The mean nearest-neighbour distance of GeBiSbSe4 (R3m) is to be brought to 2.749 Å (tolerance 0.001 Å) by varying the biaxial strain in the (0001) plane. Each run uses LDA in CP2K 2026.2. Only the following settings are open for runs: -0.75, 0, +0.75 and +1.5 %.

Starting at 0 %, the result is 2.755 Å. The value is too high. Stretching a crystal usually moves its atoms apart, so the search moves to -0.75 %, which gives 2.749 Å. The target was 2.749 Å, and this result is within tolerance. Done.